I looked for the share of Bi replaced by Sb at which Ba2ZnBi2 (Ibam) has a lattice parameter c of 7.19 Å, allowing 0.01 Å either way, using PBE in CP2K 2026.2. As it stands, we can compute results at 0, 25, 50, 75 and 100 % and at no other settings.

A first run at 25 % gave a value of 7.23 Å. The result is too high, but a single run cannot indicate the direction. A second run at 75 % gave 7.15 Å. Drawing a straight line through the last two results, one arrives at about 50 %. The closest setting available is 50 %, and it gave 7.19 Å. As this is within the tolerance, no further runs were needed. The search took three runs in total.